Among 11 crystals of space group P4/nmm, one with a Young's modulus within 9.0 GPa of 258.8 GPa is sought. Calculations with PET-OMat-S in UPET are run for one candidate at a time. Earlier calculations give the mean nearest-neighbour distance for every candidate, as listed here.

| candidate | mean nearest-neighbour distance (Å) |
|---|---|
| ZrInCuBi | 2.91 |
| CaHfN2 | 2.12 |
| CaClF | 2.58 |
| NaGdInHg | 3.22 |
| NaAuSe | 2.91 |
| MoO3 | 1.80 |
| RbLiSe | 2.94 |
| CuAuAs | 2.51 |
| TaMnP | 2.43 |
| Mn2GaCo4Si | 2.44 |
| TiNbCu | 2.71 |

Earlier results for crystals of space group P4/nmm show that those with a larger mean nearest-neighbour distance mostly have a lower Young's modulus. This guides the choice of candidates. Starting with NaGdInHg, the calculation gives 47.9 GPa. Too low. The search turns to TaMnP, whose mean nearest-neighbour distance of 2.43 Å is smaller, and finds 268.8 GPa. By a linear estimate from the last two results, the target corresponds to a mean nearest-neighbour distance of about 2.47 Å. Among those left, Mn2GaCo4Si is nearest with 2.44 Å. It gives 257.5 GPa. With this result, the search has found its crystal.